# Finding the share of As replaced by P that gives InAs (zinc blende) a target density

The question is at which share of As replaced by P the density of InAs (zinc blende) reaches 4.631 g/cm³, within 0.040 g/cm³. I answered it with PBE calculations in GPAW 26.7.0. For this one, runs can be done at 0, 25, 50, 75 and 100 % and nowhere in between.

The first run, at 50 %, gives 5.004 g/cm³. Too high, but a single run doesn't show the trend. A second run at 25 % gives 5.186 g/cm³. The change went the wrong way, so the next setting is 100 %, on the other side, giving 4.606 g/cm³. The result is within the tolerance around the target, which ends the search after three runs.